### Mean nearest-neighbour distance of WTeS (P-6m2) and the pressure required for a given value

Calculations with PBE+D3(BJ) in GPAW are carried out at several values of the pressure until the mean nearest-neighbour distance of WTeS (P-6m2) lies within 0.001 Å of 2.548 Å. The settings open to calculation are restricted to 0, 1.5, 3 and 6 GPa.

The initial run is made at 0 GPa and gives 2.569 Å.
The value so far is too high. Since pressure usually brings the atoms closer together, the next setting is 1.5 GPa, which gives 2.564 Å.
Linear estimation from the last two runs suggests 6.3 GPa. Taking the nearest available setting, 6 GPa, one obtains 2.548 Å.
That result lies within the tolerance, and the search is complete.